## Finding the right biaxial strain in the (001) plane for a chosen Fermi velocity in Al2Mo (P4/mmm)

The goal is a Fermi velocity of 4.40 ×10⁵ m/s for Al2Mo (P4/mmm), give or take 0.02 ×10⁵ m/s. The question is what biaxial strain in the (001) plane gets there. We use PBE calculations in the unnamed plane-wave code to find out. Runs were possible at a fixed set of settings only. These were -1.5, -0.75, 0, +0.75 and +1.5 %.

At 0 %, the calculation gives 4.16 ×10⁵ m/s. The result is below the target. We need a second point to learn the direction. At -1.5 %, we get 4.39 ×10⁵ m/s. The target is reached, and the search ends after two runs.